**Te (Pm-3m): setting the mean nearest-neighbour distance with the pressure**

At what pressure does the mean nearest-neighbour distance of Te (Pm-3m) come to 3.1290 Å, within 0.0030 Å? Calculations with PBEsol in GPAW answer this. The available settings are limited to 0, 1, 2 and 4 GPa.

The first calculation is done at 0 GPa. It comes out at 3.1439 Å. Our current value is too high, and pressure usually brings the atoms closer together. The search therefore moves to 2 GPa, which gives 3.1116 Å.

The last two runs, joined by a straight line, put the target at roughly 0.9 GPa. At 1 GPa, the closest setting to that, the result is 3.1271 Å. That is within the tolerance, so the search ends here.